This section searches 13 films with (001) faces for an electron affinity of 0.652 eV, with a tolerance of 0.100 eV. The calculations use HSE06@PBE in GPAW and proceed candidate by candidate. A separate relaxation with PBEsol supplied the crystal structures.

For each candidate, the band gap is already known from previous calculations. The table below shows these values.

\begin{tabular}{lrrr}
\hline
candidate & crystal structure & film & band gap (eV) \\
\hline
YN(001) & rock salt & 7.3 Å & 1.4 \\
Zn2Te3O8(001) & C2/c & 11.5 Å & 4.8 \\
Si2GeN4(001) & P2\_1/m & 13.6 Å & 4.5 \\
NaLaO2(001) & I4\_1/amd & 11.4 Å & 3.3 \\
LaNbO4(001) & I4\_1/a & 11.5 Å & 5.9 \\
HfO2(001) & I4\_1/amd & 5.2 Å & 5.4 \\
RuSe2(001) & Pa-3 & 8.9 Å & 1.4 \\
Te3Se2O10(001) & – & 9 Å, Se at the surface & 3.8 \\
SrO(001) & rock salt & 12.8 Å & 3.8 \\
RbF(001) & rock salt & 11.2 Å & 6.8 \\
Hf3W2O10(001) & – & 8 Å, W at the surface & 1.4 \\
KF(001) & rock salt & 21.2 Å & 7.2 \\
CaO(001) & rock salt & 7.2 Å & 4.2 \\
\hline
\end{tabular}

Among films with (001) faces, a larger band gap has in earlier results mostly gone together with a smaller electron affinity. The search draws on this tendency.

1. A first calculation for Te3Se2O10(001) gives an electron affinity of 3.389 eV.
2. This is too high, so a crystal with a larger band gap comes next. It is KF(001), with a band gap of 7.2 eV, and it gives 0.650 eV.

With this result the target is met within the tolerance. This crystal is the answer, and the search took two runs.